### Reaching a target volume per atom in LaScSi2O7 (C2) by adjusting the pressure

This section asks what pressure brings the volume per atom of LaScSi2O7 (C2) to 11.588 Å³. A tolerance of 0.080 Å³ applies, and the calculations use PBEsol in GPAW. Runs can be carried out at 0, 4, 8, 12 and 16 GPa, and at no other setting.

The search begins at 16 GPa, which yields 11.164 Å³. So far the value is too low. The relevant fact is that pressure lowers the volume per atom. Accordingly, 8 GPa is tried next. Its result is 11.980 Å³.

A linear estimate based on the two most recent runs gives about 11.8 GPa. The nearest setting available is 12 GPa, and the result there is 11.579 Å³. This meets the target of 11.588 Å³ within the tolerance. Three runs were needed in total.